Hf3NbO8 (Pm-3m): search over pressure for a target mean nearest-neighbour distance

Question for this entry: at which pressure does the mean nearest-neighbour distance of Hf3NbO8 (Pm-3m) come to 2.162 Å (within 0.001 Å)? I answer it with PBEsol runs in GPAW 26.7.0. My runs have to be done at one of 0, 1.5, 3 and 4.5 GPa.

Starting at 0 GPa, I get 2.166 Å. So far the result is too high. I know that pressure usually brings the atoms closer together, so the next setting to try was 3 GPa. It gave 2.158 Å.

The last two runs, joined by a straight line, point to about 1.5 GPa. The closest I can take is 1.5 GPa, which gives 2.162 Å. Close enough to 2.162 Å. Search done.

Below is each run I described above, listed in the order of running.

```
pressure (GPa)  mean nearest-neighbour distance (Å)
0                                             2.166
3                                             2.158
1.5                                           2.162
```